To find which of 8 crystals of space group Cm has a formation energy of −0.585 eV/atom within 0.020 eV/atom, I calculated the formation energy for one candidate at a time with r2SCAN+rVV10 in VASP.

For each candidate, the volume per atom is known from earlier work. The table lists them.

\begin{tabular}{lr}
\hline
candidate & volume per atom (Å³) \\
\hline
ZrSn2Se3S3 & 24.87 \\
Nb4Te7Se & 26.94 \\
Ge2Sb4Te5Se3 & 29.12 \\
GaInS2 & 22.14 \\
NbWMoS6 & 18.42 \\
Cd4Te3S & 32.13 \\
NbMoSe4 & 21.24 \\
Sn3Bi6Te11Se & 33.75 \\
\hline
\end{tabular}

Among crystals of space group Cm, a larger volume per atom has mostly gone together with a higher formation energy in earlier results, and we can use that to pick candidates. For Ge2Sb4Te5Se3, the first one tried, the formation energy is −0.136 eV/atom. The result is above the target, so I moved to a crystal with a smaller volume per atom, namely NbMoSe4 (21.24 Å³). That gives −0.861 eV/atom. Drawing a straight line through the last two points, the target sits near a volume per atom of 24.24 Å³. The closest remaining crystal is ZrSn2Se3S3, at 24.87 Å³, which gives −0.864 eV/atom. That goes against the rule of thumb: ZrSn2Se3S3 is further from the target, so the volume per atom alone doesn't decide it. To bring the value up, the next candidate needs a larger volume per atom. That is Nb4Te7Se, with 26.94 Å³, which gives −0.581 eV/atom. So this crystal is the one, found after four runs.